# A search through crystals that contain lead for a wanted maximum zone-centre phonon frequency without LO shift

The question in this part is which of 10 crystals that contain lead has a maximum zone-centre phonon frequency without LO shift of 710 cm⁻¹, within 30 cm⁻¹, where the maximum zone-centre phonon frequency without LO shift is calculated for one candidate at a time with PBEsol in the unnamed plane-wave code. The volume per atom of each candidate is already known from earlier calculations and is listed in the table below.

| candidate | structure | volume per atom (Å³) |
|---|---|---|
| Si3Ge4Pb | R3m | 23.48 |
| SnPb3 | C2/m | 29.20 |
| SnPb2Se3 | Immm | 27.67 |
| HfTiPb2O6 | Fm-3m | 12.95 |
| ZrTiPb2O6 | P4mm | 13.42 |
| TiMoPb2O6 | I4/m | 12.30 |
| SrNb2PbO6 | P4/mmm | 13.08 |
| ZrHf2Pb3O9 | Pmm2 | 14.23 |
| Ba2Ti3PbO9 | P-3m1 | 12.36 |
| La2SnPbO6 | R-3 | 15.88 |

Since earlier results for crystals that contain lead show that a larger volume per atom generally comes with a lower maximum zone-centre phonon frequency without LO shift, this was used as a guide in the search. The search begins with SnPb2Se3, for which the calculation gives 134 cm⁻¹. The result is too low, which points to a smaller volume per atom. The next candidate is therefore ZrTiPb2O6, with a volume per atom of 13.42 Å³, and it gives 786 cm⁻¹. A linear estimate from the last two results places the target near a volume per atom of 15.08 Å³. Among the candidates left, La2SnPbO6 is closest at 15.88 Å³, and its result is 589 cm⁻¹. A straight line through the last two results puts the target at a volume per atom of about 14.37 Å³. Of the remaining candidates, ZrHf2Pb3O9 comes closest with 14.23 Å³, and it gives 724 cm⁻¹. Since this result lies within the tolerance, this crystal is the one being looked for, and the search was complete after four runs.